# Screening crystals of space group R-3m that contain gold for a given density of states near the Fermi level

Among 12 crystals of space group R-3m that contain gold, one with a density of states near the Fermi level of 0.29 states/eV per atom, within 0.01 states/eV per atom, is sought. Candidates are calculated one at a time with r2SCAN in the unnamed plane-wave code. The calculations start from structures already relaxed with PBE.

Each candidate comes with a known mean atomic mass:

| candidate | mean atomic mass (u) |
|---|---|
| AgAuPdBi | 155.1 |
| Al2Tl2CoAu | 119.8 |
| ScZn2AuPd4 | 99.8 |
| Ag3Au3Sn2 | 144.0 |
| AuSbO2 | 87.7 |
| Co2Au3 | 141.8 |
| CuAu6 | 177.9 |
| AgAuPdSn | 132.5 |
| FeAu4 | 168.7 |
| InAgAuPd | 131.5 |
| HfZn2AuPd4 | 116.5 |
| CuAu4 | 170.3 |

The choice rests on earlier results for crystals of space group R-3m that contain gold, in which a higher mean atomic mass mostly comes with a lower density of states near the Fermi level. The first candidate is FeAu4, and its density of states near the Fermi level comes out as 0.53 states/eV per atom. That is too high, so a crystal with a higher mean atomic mass comes next: CuAu6, with 177.9 u. It gives 0.28 states/eV per atom. Its result matches the target of 0.29 states/eV per atom within the tolerance, and the search stops after two runs.